Selection of a crystal with a specified minimum optical phonon frequency from crystals with the wurtzite structure

It was to be determined which of 16 crystals with the wurtzite structure has a minimum optical phonon frequency of 425.9 cm⁻¹ within 8.0 cm⁻¹. Candidates were calculated one after the other using SevenNet 0.13.0 at the SevenNet-l3i5 level.

The mean nearest-neighbour distance of each candidate is known from earlier calculations and is listed below.

```
candidate  mean nearest-neighbour distance (Å)
MgO                                       1.99
CuCl                                      2.33
CdTe                                      2.87
InP                                       2.58
WN                                        2.01
CdSe                                      2.69
HgTe                                      2.88
InN                                       2.19
AlN                                       1.90
GaSb                                      2.68
MoN                                       1.99
BN                                        1.57
GaAs                                      2.49
GaN                                       1.97
CdS                                       2.57
ZnO                                       2.00
```

Earlier results for crystals with the wurtzite structure show that those with a larger mean nearest-neighbour distance mostly have a lower minimum optical phonon frequency. This is used to guide the choice of candidates.

The search was started with CdTe. Its minimum optical phonon frequency was found to be 27.3 cm⁻¹. The value falls short of the target. Accordingly, AlN, whose mean nearest-neighbour distance is smaller at 1.90 Å, was calculated next and yielded 237.3 cm⁻¹. A result below the target was obtained, so BN was selected, having a smaller mean nearest-neighbour distance of 1.57 Å. The calculation gave 429.4 cm⁻¹. The target of 425.9 cm⁻¹ is thus met within the tolerance, and the search is concluded after three runs.